## Screening crystals of space group Cm for a target minimum direct gap

Target: a minimum direct gap of 1.11 eV, within 0.10 eV, among 13 crystals of space group Cm. Candidates are calculated sequentially with HSE06@PBE in GPAW 26.7.0. Structural relaxation was carried out separately, using PBEsol, before the properties were calculated.

The table below gives the known mean atomic mass of every candidate.

| candidate | mean atomic mass (u) |
|---|---|
| In3AsP2 | 80.22 |
| GaIn4AsP4 | 72.78 |
| NaLuC4 | 41.00 |
| Al5In3Sb8 | 90.84 |
| YAs3O8 | 36.81 |
| YAl2Ga2InP6 | 48.58 |
| GaB4P5 | 26.78 |
| AlGa2Sb3 | 88.62 |
| Ca4TeSe3 | 65.60 |
| CsRb3Se6 | 86.31 |
| K3TaNb2O9 | 41.87 |
| LaP3O8 | 29.99 |
| AlGaTe3 | 95.90 |

Earlier results for crystals of space group Cm show that those with a higher mean atomic mass mostly have a smaller minimum direct gap, and this guides the choice of the next candidate.

First, CsRb3Se6 is calculated, giving 1.54 eV. The result lies above the target. We therefore move to a higher mean atomic mass and try Al5In3Sb8 (90.84 u), which gives 1.42 eV. As the value exceeds the target, a crystal with a higher mean atomic mass is chosen next. This is AlGaTe3, at 95.90 u, and the result is 1.07 eV. That matches the target within the tolerance, and the search stops.